Target: a band gap of 2.7 eV ± 0.1 eV for SiGe5N8 (I-4). Setting varied: biaxial strain in the (001) plane. Method: r2SCAN, run in VASP 6.6.1. Structures had been relaxed with PBE before these calculations. The accessible settings are limited to -2, -1, 0, +1 and +2 %.

A first run at 0 % yields 2.4 eV. This is too low, and one run does not show which way to go. A second run at -2 % gives 2.7 eV. This matches the target of 2.7 eV within the tolerance, so the search ends after two runs.